This search looks for the biaxial strain in the (001) plane that gives Re2WMoO12 (P4mm) a mean nearest-neighbour distance of 1.833 Å, to within 0.003 Å. Each run is a PBEsol calculation in GPAW. Calculations are available only at -0.8, 0, +0.8 and +1.6 %.

The first run, at +0.8 %, gives 1.853 Å. So far the value was too high. The search moved to -0.8 % because stretching a crystal usually moves its atoms apart. This run gave 1.821 Å. A linear estimate from the last two runs puts the target near -0.20 %. The closest setting is 0 %, which gives 1.835 Å. The value is within the tolerance of the target, so the search stopped.